In this example we had 13 crystals of two elements and wanted to find one with a longitudinal speed of sound of 4.5 km/s, within 0.2 km/s. We calculated the longitudinal speed of sound with SevenNet-l3i5 in SevenNet 0.13.0, one candidate at a time.

Earlier calculations had given us the mean nearest-neighbour distance for each candidate. The table below lists them.

```
candidate,structure,mean nearest-neighbour distance (Å)
GdAs,rock salt,2.946
Ni2Pd,CdI2 type,2.516
SnTe,rock salt,3.206
Cu2S,Cmcm,2.218
ZrN,rock salt,2.307
GeSn,Pmma,2.594
MgO,rock salt,2.127
Co2Ir,Immm,2.534
ZrO2,fluorite,2.230
ZrNi3,Cu3Au type,2.649
InNi3,I4/mmm,2.613
LuAl2,cubic Laves,2.899
PbTe,rock salt,3.284
```

Among crystals of two elements, a larger mean nearest-neighbour distance had mostly gone together with a lower longitudinal speed of sound in earlier results. This pattern helped us decide which candidate to try.

The first candidate was SnTe, and its longitudinal speed of sound came out as 3.3 km/s.

We were below the target. Following the rule of thumb, we tried GdAs, whose mean nearest-neighbour distance of 2.946 Å is smaller. The result was 4.0 km/s.

The last two results defined a straight line, which met the target at a mean nearest-neighbour distance of about 2.760 Å. We chose ZrNi3 (2.649 Å) as the closest match and obtained 5.7 km/s.

A straight line through the last two results gave about 2.859 Å for the mean nearest-neighbour distance we needed. The closest candidate still available was LuAl2, at 2.899 Å, and it gave 4.5 km/s.

This was the crystal we had been looking for, so the search stopped here.